Calculations at the HSE06 level in VASP are used here to find, one by one, which of 13 crystals that contain tantalum has a band gap of 4.2 eV, within 0.2 eV. Relaxation of the structures had been done with PBEsol before this step. Known values of mean atomic mass for the candidates are collected below.

```
candidate	structure	mean atomic mass (u)
TaZn2N3	C2/m	59
YTaO4	Cmmm	56
LaTaO4	P-4m2	64
ScTaPb2O6	P4/mmm	74
TaFeSe2O2	P2/m	71
Ba2ScTaO6	Fm-3m	60
ScTaO4	P2_1	48
TiTaPb2O6	P4/mmm	74
NaTaSe3	R3c	88
NaTaS3	R3c	60
Li2TaNbO6	C2	38
KTaO3	cubic perovskite	54
Na2TaNbO6	R3	42
```

For crystals that contain tantalum, earlier results indicate that band gap mostly falls where mean atomic mass is higher. The search uses this to pick candidates.

The search begins with NaTaS3, which gives 1.4 eV. Since the result is too low, Li2TaNbO6 is chosen next for its lower mean atomic mass of 38 u, and it gives 5.3 eV. Joining the last two results by a straight line gives a mean atomic mass of about 44 u. Na2TaNbO6, with 42 u, is nearest among those left and yields 4.0 eV. With this result the crystal that was looked for has been found.